We look for the biaxial strain in its plane at which the film height of ZrNCl (single layer) reaches 5.678 Å, within 0.010 Å, and answer this with PBEsol calculations in VASP. We restrict the search to -2.4, -1.2, 0, +1.2 and +2.4 %, since the setup allows runs at these settings only.

At +2.4 %, the first calculation yields 5.497 Å.

At the outermost setting the first run gives a value that is too low. The remaining candidates all lie on one side, and the next run, with +1.2 %, gives 5.554 Å.

Drawing a straight line through the last two results, we expect the target at about -1.4 %. The closest setting we can use is -1.2 %, which gives 5.673 Å.

The value is close enough to 5.678 Å, so no further runs follow.

We list the runs from this report in the table below, keeping the order in which they were made.

| strain (%) | height (Å) |
|---|---|
| 2.4 | 5.497 |
| 1.2 | 5.554 |
| -1.2 | 5.673 |